### Searching crystals that contain sulfur for a chosen isotopically pure lattice thermal conductivity at 300 K

We look for a crystal with an isotopically pure lattice thermal conductivity at 300 K of 10.38 W/(m K) within 0.50 W/(m K) among 13 crystals that contain sulfur. Each candidate gets its own PET-OMAD-S calculation in UPET 0.3.1.

The table below lists the known mean atomic mass of each candidate.

| candidate | structure | mean atomic mass (u) |
|---|---|---|
| Zn2AlCuS4 | I-42m | 43.69 |
| CdHg2SeS2 | Cmc2_1 | 109.45 |
| MgHg2S3 | I-4m2 | 86.94 |
| CdHgS2 | P3m1 | 94.28 |
| Cd2HgS3 | Imm2 | 86.93 |
| K2PdS2 | Immm | 49.75 |
| Mg2Zn2TeS3 | P3m1 | 50.39 |
| BPS4 | I-4 | 28.34 |
| RbScS2 | R-3m | 48.64 |
| Cd2HgSeS2 | Imm2 | 94.75 |
| MgAg2SnS4 | I-42m | 60.87 |
| RbLuS2 | R-3m | 81.14 |
| Cu2ZnSnS4 | I-4 | 54.93 |

We let earlier results guide the choice: for crystals that contain sulfur, the isotopically pure lattice thermal conductivity at 300 K is mostly lower where the mean atomic mass is higher.

The first candidate is MgHg2S3, and its isotopically pure lattice thermal conductivity at 300 K comes out as 1.29 W/(m K). The value lies below the target, so the next candidate has a lower mean atomic mass: Zn2AlCuS4 at 43.69 u, giving 14.54 W/(m K). A linear estimate from the last two results suggests a mean atomic mass of roughly 57.27 u. The closest remaining candidate is Cu2ZnSnS4 (54.93 u), which yields 10.12 W/(m K). With this the target 10.38 W/(m K) is reached, and this crystal is our answer. The search uses three runs.